This section seeks, among 11 crystals that contain nickel, a crystal whose formation energy equals -0.40 eV/atom to within 0.03 eV/atom, with each candidate calculated in turn using r2SCAN as implemented in VASP.

As a starting point, the table below collects the mean nearest-neighbour distance of each candidate, as obtained in earlier calculations.

| candidate | mean nearest-neighbour distance (Å) |
|---|---|
| NiIrRu2Si8 (P2/m) | 2.374 |
| TiAl2CoNi2 (Amm2) | 2.419 |
| AlNiCuIr (Pmmm) | 2.512 |
| Ni3PtSi8 (Pm-3m) | 2.359 |
| Ni3Pb (Cu3Au type) | 2.665 |
| SrNiO2 (Cmcm) | 2.047 |
| V2Ni5Pd5 (Pmmm) | 2.549 |
| Ni3Pd (Fm-3m) | 2.488 |
| ZrNi2PtSi4 (Pm) | 2.363 |
| Al2Ni5Cu (I4/mmm) | 2.487 |
| Ba3Ni (Cmmm) | 3.070 |

Among crystals that contain nickel, a larger mean nearest-neighbour distance has mostly gone together with a higher formation energy in earlier results, which provides a guide for the search.

The search opens with TiAl2CoNi2, for which the formation energy comes to -0.44 eV/atom.

The result is too low, so a candidate with a larger mean nearest-neighbour distance is needed, and Al2Ni5Cu, at 2.487 Å, gives -0.41 eV/atom.

With this result, the crystal in question is identified as the one that was sought, after two runs in total.